Among 13 crystals of space group P3m1, which one reaches a density of states near the Fermi level of 0.204 states/eV per atom, within 0.010 states/eV per atom? We calculate the density of states near the Fermi level with WC in SIESTA, candidate by candidate. The volume per atom of every candidate is known from earlier calculations. Here they are.

```
candidate,volume per atom (Å³)
Si5Ge2C3,13.77
InCoNi2Sb,15.34
HfTaNbN3,10.88
In2NiCu2Au,15.30
AlGa2SbAs2N2,17.35
GaAuPdSb,19.90
Si7Sn,21.86
AlInSbN,21.78
In2NiAg2Au,17.31
HfTiCN,10.90
AlGaBi2,32.47
WMoSi2C4,11.56
AlGa2As2N,18.74
```

Among crystals of space group P3m1, a larger volume per atom mostly goes with a lower density of states near the Fermi level. Earlier results show this. It guides which candidate to try next.

1. We start with In2NiCu2Au. The result is 0.299 states/eV per atom.
2. The result is too high. AlGa2As2N has a larger volume per atom, namely 18.74 Å³. It comes out at 0.074 states/eV per atom.
3. Drawing a straight line through the last two results gives about 16.75 Å³ for the volume per atom. Of those left, In2NiAg2Au (17.31 Å³) is nearest: 0.306 states/eV per atom.
4. Linear estimate from the last two results: volume per atom about 17.94 Å³. Closest remaining candidate AlGa2SbAs2N2 (17.35 Å³) gives 0.197 states/eV per atom.

The target was 0.204 states/eV per atom. This crystal meets it, so the search stops here.